# PbZrO3 (cubic perovskite): adjusting pressure to reach a given shortest interatomic distance

The question is which pressure gives PbZrO3 (cubic perovskite) a shortest interatomic distance of 2.074 Å, allowing a deviation of 0.002 Å. I answer it with the unnamed code, at the PBEsol level. I can only run calculations at the following settings: -2, -1, 0, 0.3, 0.7, 1.5, 3, 5 and 7.5 GPa.

At 7.5 GPa the result is 2.043 Å.

With the value too low at this point, I use the fact that pressure usually brings the atoms closer together. Accordingly I run 1.5 GPa next, which gives 2.065 Å.

Drawing a straight line through the two latest results, I expect the target at roughly -0.95 GPa. The nearest setting I can use is -1 GPa. It gives 2.075 Å.

The result falls inside the tolerance, and I stop the search at this point.